This entry finds the biaxial strain in the (001) plane at which the Fermi velocity of Fe (bcc) reaches 4.213 ×10⁵ m/s, within 0.005 ×10⁵ m/s. Calculations with LDA in GPAW 26.7.0 supply each value. Only the settings -1.6, -0.8, 0, +0.8 and +1.6 % are available for this search.

At 0 %, the first calculation gives 4.246 ×10⁵ m/s. The value is too high, and a single run gives no direction, so the next run uses -0.8 %. It yields 4.258 ×10⁵ m/s. A straight line through the last two runs reaches the target at about +2.20 %. The nearest available setting is +1.6 %, and it gives 4.161 ×10⁵ m/s. The target lies between the results at 0 % and +1.6 %, so the next run uses +0.8 %, which lies between them. It gives 4.211 ×10⁵ m/s. This lies within the tolerance, so the search stops here. Exactly 4.213 ×10⁵ m/s would follow at about +0.754 %, by interpolation between the runs.